### Finding the biaxial strain in the (0001) plane at which Se (P3_121) reaches a target maximum zone-centre phonon frequency without LO shift

The aim of this numerical experiment is to find the biaxial strain in the (0001) plane at which the maximum zone-centre phonon frequency without LO shift of Se (P3_121) reaches 207.86 cm⁻¹, within 0.50 cm⁻¹, using PBE+D3(BJ) calculations in VASP. Within the present set of calculations, the setting can take only the values -2.4, -1.2, 0, +1.2 and +2.4 %, and values in between are not accessible.

The first run, at 0 %, gives 202.98 cm⁻¹. The result lies below the target. One run alone does not reveal the direction in which to move, so we try -2.4 % next and obtain 198.38 cm⁻¹. Drawing a straight line through the two most recent results, we estimate that the target is reached near +2.5 %. We therefore run at +2.4 %, the closest available setting, and obtain 207.53 cm⁻¹. The run at +2.4 % gives 207.53 cm⁻¹, which is within the tolerance, so the search is complete after three runs.